At which biaxial strain in the (0001) plane does the minimum direct gap of GaInO3 (R32) reach 1.746 eV, within 0.006 eV? I answer this with PBEsol calculations in VASP 6.6.1. The settings I can compute are limited to -1, -0.5, 0, +0.5 and +1 %.

Starting at 0 %, I get 1.777 eV. This is too high. A single run does not tell me the direction, so I add a run at +0.5 % and get 1.748 eV. This result lies within the tolerance of the target, and I stop after two runs.